# Searching among crystals that contain zinc for a prescribed minimum direct gap

Using LDA in GPAW, we calculate the minimum direct gap of 11 crystals that contain zinc in sequence until one reaches 0.862 eV within 0.080 eV. All structures had been relaxed with PBEsol prior to these calculations.

Each candidate's mean atomic mass, known in advance, is given in the table.

| candidate | mean atomic mass (u) |
|---|---|
| Mg3Zn2SnO6 (Cm) | 34.9 |
| Zn2Be2SeS3 (P3m1) | 40.5 |
| MgZn5O6 (P3m1) | 37.3 |
| MgZn2O3 (Cm) | 33.8 |
| ZnAlGaO4 (Imma) | 32.3 |
| Zn2SnO4 (I-42d) | 44.8 |
| Zn3CdO4 (P-43m) | 46.6 |
| Zn2CdSeS2 (Imm2) | 64.4 |
| Sr2ZnMoO6 (I4/m) | 43.3 |
| ZnSnP2 (I-42d) | 61.5 |
| Zn3CdTe4 (P-4m2) | 102.4 |

For crystals that contain zinc, a smaller minimum direct gap has mostly been found together with a higher mean atomic mass, and the selection relies on this.

First, ZnSnP2 is calculated, yielding 0.697 eV. To raise the result, the search moves to a lower mean atomic mass with Zn3CdO4 (46.6 u), which gives 0.249 eV. The rule of thumb fails for Zn3CdO4, whose result moved away from the target. The mean atomic mass alone does not decide the outcome. To raise the result, the search moves to a lower mean atomic mass with MgZn2O3 (33.8 u), which gives 1.536 eV. A straight line through the last two results puts the target at a mean atomic mass of about 40.5 u. Of the remaining candidates, Zn2Be2SeS3 comes nearest (40.5 u) and gives 2.775 eV. Zn2Be2SeS3 departs from the rule of thumb, as its result lies further from the target. Factors beyond mean atomic mass play a role. To lower the result, the search moves to a higher mean atomic mass with Zn2SnO4 (44.8 u), which gives 0.890 eV. With the target of 0.862 eV met, this crystal is the one sought, found after five runs.